Out of 12 crystals that contain calcium, we look for a crystal whose maximum zone-centre phonon frequency without LO shift comes to 313 cm⁻¹, allowing 10 cm⁻¹. Its maximum zone-centre phonon frequency without LO shift is computed candidate by candidate with PET-OMat-S in UPET. Before the search begins, it helps to recall the bulk modulus of each candidate, which earlier calculations have already provided. These values are given in the following table.

| candidate | bulk modulus (GPa) |
|---|---|
| CaHg (CsCl type) | 34.22 |
| CaSnPbCl6 (P312) | 28.20 |
| CaHfPd10 (P6/mmm) | 134.27 |
| CaV2As2 (P-3m1) | 77.25 |
| Ca6SnBiN2 (Fm-3m) | 55.48 |
| CaAl2C2 (P-3m1) | 120.28 |
| Ca2CoO3 (Immm) | 115.25 |
| CaAl2SiPb (P3m1) | 46.39 |
| CsRbCa2Cl6 (P4/mmm) | 23.93 |
| SrCaAl7Ge (P4mm) | 55.34 |
| Ca3Ag3SbAs2 (P-62m) | 55.42 |
| SrCa2As2 (P-3m1) | 36.06 |

The choice of candidates is guided by what earlier results show for crystals that contain calcium, namely that those with a higher bulk modulus mostly have a higher maximum zone-centre phonon frequency without LO shift.

For the first candidate, CaHg, the maximum zone-centre phonon frequency without LO shift is found to be 122 cm⁻¹. Being below the target, the result points toward a higher bulk modulus, so we calculate CaV2As2 (77.25 GPa) and find 311 cm⁻¹. Because this result meets the target of 313 cm⁻¹ within the tolerance, this crystal is the one the search was after.